To find the pressure that gives ZrSnSe2S2 (P-4) a change in volume per atom of -20.73 % (within 0.60 %), I ran a series of rSCAN calculations in VASP. Of all the settings one might want, only 1.5, 3, 4.5 and 6 GPa can actually be computed.

Starting at 3 GPa, the calculation gives -14.38 %. The value is above the target. With only one point the direction is unknown, so I tried 1.5 GPa next, which gives -9.48 %.

Drawing a straight line through the last two points puts the target near 4.9 GPa. I used 4.5 GPa, the closest available setting, and got -17.82 %. From a straight line through the two most recent results, the target should be at about 5.5 GPa. The run at 6 GPa, as close as possible to that, gives -20.54 %. That is within tolerance of the target, so the search stops here.